**Search for the biaxial strain in the (100) plane that gives Zn5TeSe4 (I-4m2) a target in-plane stress**

The question is at which biaxial strain in the (100) plane the in-plane stress of Zn5TeSe4 (I-4m2) reaches −1.0 GPa, within 0.2 GPa. Calculations with PBE+D3(BJ) in CP2K 2026.2 answer it. Calculations can be performed at -2, -1, +1 and +2 % and at no other setting.

The first run is made at +1 %. It gives 1.1 GPa. The last result was too high. It follows from physics that more stretching needs more tensile stress. The search accordingly proceeds to −1 %. The run gives −1.1 GPa. The condition is fulfilled. No further runs are needed. Interpolating between the runs gives about −0.91 % for exactly −1.0 GPa.